This example shows how to search 10 crystals of space group I4/m for a maximum zone-centre phonon frequency without LO shift of 523.2 cm⁻¹, to within 30.0 cm⁻¹, by calculating the maximum zone-centre phonon frequency without LO shift of one candidate at a time with PBEsol in the unnamed plane-wave code. From earlier calculations we already know the volume per atom of each candidate:

| candidate | volume per atom (Å³) |
|---|---|
| Y4HfN5 | 13.57 |
| Sr2HfTiO6 | 12.62 |
| CdSn4Se5 | 25.62 |
| Ba4PbO5 | 19.95 |
| Ta4NbC4 | 11.96 |
| Pt4Mo | 14.94 |
| Zr5Se4 | 21.43 |
| Sr2HfTaO6 | 13.21 |
| Ca2ZnWO6 | 11.62 |
| Ba4MgO5 | 18.31 |

Among crystals of space group I4/m, a larger volume per atom has mostly gone with a lower maximum zone-centre phonon frequency without LO shift in earlier results, and this helps us decide what to try next. First, Sr2HfTaO6: the calculation gives 795.6 cm⁻¹. Too high. Following the rule of thumb, we move to a larger volume per atom and try Ba4PbO5 (19.95 Å³), which gives 297.4 cm⁻¹. If we draw a straight line through the last two results, the target falls at a volume per atom of roughly 16.90 Å³. The closest remaining candidate is Ba4MgO5 (18.31 Å³), which gives 367.0 cm⁻¹. Using a linear estimate from the last two results, the target should lie at a volume per atom of about 14.63 Å³. The nearest candidate left is Pt4Mo, at 14.94 Å³, which gives 177.0 cm⁻¹. This time the rule of thumb fails: Pt4Mo is further from the target than before. So volume per atom is not all that counts, and we keep going. We are below the target, so we go to Y4HfN5, whose volume per atom is smaller at 13.57 Å³. This gives 504.9 cm⁻¹. That falls within the tolerance, so the search among the crystals is complete.